### Choice of thickness of a hydrogen-capped film with (110) faces for a target minimum direct gap in SiGe (zinc blende)

I ask at which thickness of a hydrogen-capped film with (110) faces the minimum direct gap of SiGe (zinc blende) reaches 1.227 eV, within 0.050 eV, and answer it with r2SCAN calculations in the unnamed plane-wave code. Only the settings 3.9, 7.9, 11.8 and 15.7 Å are open to calculation.

At 15.7 Å the result is 1.101 eV.

I began at an extreme setting, and the value came out too low. That leaves the settings on a single side, and of these I take 7.9 Å next. The result is 1.479 eV.

Since 7.9 Å and 15.7 Å bracket the target, I try 11.8 Å, which lies between them, and get 1.214 eV.

This result lies close enough to 1.227 eV, and the search ends after three runs.

Below, in order of execution, are all the runs covered in this entry.

| thickness (Å) | minimum direct gap (eV) |
|---|---|
| 15.7 | 1.101 |
| 7.9 | 1.479 |
| 11.8 | 1.214 |